# Finding a target band gap among crystals that contain cadmium

Using PBEsol in CP2K, I calculate the band gap of 12 crystals that contain cadmium one by one until one comes to 0.67 eV, within 0.10 eV. For the structures themselves I relied on a prior relaxation with PBE.

Below is the mean atomic mass of all candidates, known before the search.

```
candidate,structure,mean atomic mass (u)
Hf4CdPt,C2/m,170.24
CdSiGeSnO7,P1,40.35
MgTi2CdO6,R3,32.84
MgZn3Cd2O6,R3,45.10
Al2CdS4,I-4,42.09
MgZn4Cd3O8,P3m1,46.94
CdAu2Pt2Ge,P-6m2,161.52
CdPdO2,Pmna,62.71
Cd5Te4Se,R3m,115.14
ZnCd3Te2Se2,Cmm2,101.97
Zn2CdHgS4,P-42m,71.50
Cd2PdPt,C2/m,131.58
```

I choose the candidates using a trend from earlier results: among crystals that contain cadmium, the band gap is mostly smaller where the mean atomic mass is higher.

1. The first candidate is Cd5Te4Se, and its band gap comes out as 0.20 eV.
2. This is too low, so I take a crystal with a lower mean atomic mass next: ZnCd3Te2Se2, whose mean atomic mass is 101.97 u. It gives 0.33 eV.
3. I draw a straight line through the last two points and read off a mean atomic mass of about 67.53 u. Among those left, Zn2CdHgS4 (71.50 u) is nearest, and I get 0.72 eV.

This is the crystal I was after, which ends the search.